This section records a search for the biaxial strain in the (001) plane at which the volume per atom of AlNi3C (Pm-3m) equals 10.051 Å³ to within 0.020 Å³. All runs used PBEsol in VASP. My runs can be set up at -2.25, -1.5, -0.75 and 0 % and nowhere else.

My first run was at 0 %, and the result is 10.376 Å³. So far the value is too high. Since stretching a crystal usually gives it more volume, I moved to -0.75 %, which gives 10.268 Å³. A straight line through the two latest runs points to about -2.26 %. The nearest available setting is -2.25 %, where I obtained 10.057 Å³. That result lies close enough to the target of 10.051 Å³, and the search stops after three runs.

The runs described above are listed below in chronological order.

| strain (%) | volume per atom (Å³) |
|---|---|
| 0 | 10.376 |
| -0.75 | 10.268 |
| -2.25 | 10.057 |